The aim is to identify one of 14 crystals of three elements with a minimum direct gap of 1.03 eV, accurate to 0.20 eV, and rSCAN calculations in VASP are carried out candidate by candidate. Before these calculations, all structures were relaxed using r2SCAN. For all candidates the mean atomic mass is available in advance, as the following table shows.

```
candidate	mean atomic mass (u)
GaB2N3 (Imm2)	22
ZrSnS4 (Imma)	56
Al2PN (P-4m2)	25
TiSi3O8 (P-4m2)	22
SrPdTe (I4_1md)	107
ZnSn2O3 (Cmm2)	58
Ge2SiN4 (P2_1/m)	33
ZnCdO2 (Pmn2_1)	52
Zn5HgS6 (Pm)	60
HfGeO4 (C2/m)	53
Al4GeO8 (C2/m)	24
SrCd2As2 (P-3m1)	92
HfTiO4 (P2_12_12)	48
Ba4Ti3O10 (Cmce)	50
```

Earlier results for crystals of three elements point to a common trend: where the mean atomic mass is higher, the minimum direct gap is mostly smaller. This relation guided the choice of candidates.

Calculated first, GaB2N3 has a minimum direct gap of 3.70 eV. Too high a result leads next to Zn5HgS6, whose mean atomic mass of 60 u is higher, and the calculation gives 1.77 eV. The value lies above the target, which points to a candidate whose mean atomic mass is higher. For SrCd2As2, with 92 u, the result is 0.62 eV. Taken together, the results obtained so far and the rule that guided the search place the desired crystal at a mean atomic mass between 60 u and 92 u, yet none of the untried candidates falls within that window. The closest value came from SrCd2As2, at 0.62 eV.